For ZrHfSe4 (P2_1/m), the share of Se replaced by P giving a lattice parameter b of 3.734 Å within 0.002 Å is located with PBE+D3(BJ) calculations in VASP. Results can be obtained at 0, 4.17, 6.25 and 12.5 % and at no intermediate or additional settings.

A first run is made at 4.17 %, giving 3.723 Å. This is too low, and the direction is not yet known, so a second run is made at 6.25 %. It gives 3.710 Å.

Going the other way, a run at 0 % gives 3.734 Å. Since the target is reached within the tolerance, the search is complete.

Listed below are all of the runs mentioned, in the order in which they were performed.

\begin{tabular}{lr}
\hline
share replaced (\%) & b (Å) \\
\hline
4.17 & 3.723 \\
6.25 & 3.710 \\
0 & 3.734 \\
\hline
\end{tabular}